Calculations with PBEsol in GPAW are used to find at which strain along the line at right angles to a shortest lattice vector under uniaxial stress the minimum direct gap of WSeS (single layer) comes to 1.570 eV, within 0.007 eV. The available settings are 0, +1, +2 and +3 %. No other settings can be run.

The search begins at 0 %, which gives 1.708 eV. The search started at an end of the range. That result is too high. The remaining settings all lie on one side. We run +2 % next and obtain 1.622 eV. A straight line through the last two runs reaches the target at about +3.2 %. The nearest available setting is +3 %. It gives 1.571 eV. At +3 %, the result of 1.571 eV lies within tolerance of the target. The search ends here.

Runs, in the order they were made:

| strain (%) | minimum direct gap (eV) |
|---|---|
| 0 | 1.708 |
| 2 | 1.622 |
| 3 | 1.571 |